**Tuning the in-plane stress of CuAgO (Cmcm) by biaxial strain in the (100) plane**

This memo reports a search for the biaxial strain in the (100) plane at which CuAgO (Cmcm) has an in-plane stress of 1.174 GPa, to within 0.300 GPa. All runs use PBEsol in VASP 6.6.1. Only the following settings can be checked: -3, -1.5, +1.5 and +3 %.

A first calculation at -1.5 % returns -1.611 GPa. At this stage the value is too low. Given that more stretching needs more tensile stress, +1.5 % is the setting to try. It returns 1.217 GPa. That is within tolerance of the target, so the search stops here.